Calculations with PET-OMat-S in UPET were used to determine the biaxial strain in the (111) plane at which the density of Mn4N (Pm-3m) reaches 7.60 g/cm³, within 0.02 g/cm³. No settings other than -2.4, -1.2, 0, +1.2 and +2.4 % were considered in the calculations.

The value obtained in the first run, at +1.2 %, is 7.27 g/cm³.

The next run used -1.2 %, which gave 7.49 g/cm³. This setting was chosen on the side indicated by physics, since stretching a crystal usually lowers its density and the preceding value was too low.

The last two runs, joined by a straight line, place the target at about -2.4 %. At -2.4 %, the nearest setting available, 7.60 g/cm³ is obtained.

This value lies within the tolerance, so the search was concluded after three runs.